## Share of I replaced by H needed for a given volume per atom in KI (rock salt)

The question here is at which share of I replaced by H the volume per atom of KI (rock salt) reaches 36.107 Å³, within 1.000 Å³. It is answered with PET-OMAD-S calculations in UPET. Calculations for this entry are available only at 0, 25, 50, 75 and 100 %.

At 0 %, the starting point, the calculation yields 42.992 Å³. Too high at the extreme setting, so the next run moves inward. At 25 % the result is 40.225 Å³.

Still short of the target after a step in the right direction, the next run goes on to 75 % and gives 31.759 Å³. A linear estimate from the last two results puts the target near 49 %, so the next run is at 50 %, the closest setting available, and gives 36.786 Å³. This meets the target of 36.107 Å³ within the tolerance, and the search is complete.